Tuning the minimum direct gap of Hf3SnO8 (P-43m) by pressure

This entry seeks the pressure at which Hf3SnO8 (P-43m) has a minimum direct gap of 4.17 eV. A deviation of 0.01 eV is accepted. The runs use LDA in VASP. The permitted settings are 0, 2.5, 5 and 10 GPa. Runs at other settings are not possible.

Run one is at 0 GPa. It gives 4.08 eV. The first setting tried was the outermost one available. The value it produced was too low. Only one direction is left open. The next run uses 2.5 GPa and returns 4.13 eV. A straight line through the two latest points reaches the target at roughly 4.5 GPa. The setting 5 GPa comes closest. The run there gives 4.17 eV. The run at 5 GPa gives 4.17 eV. This is close enough to 4.17 eV. In total, three runs were needed.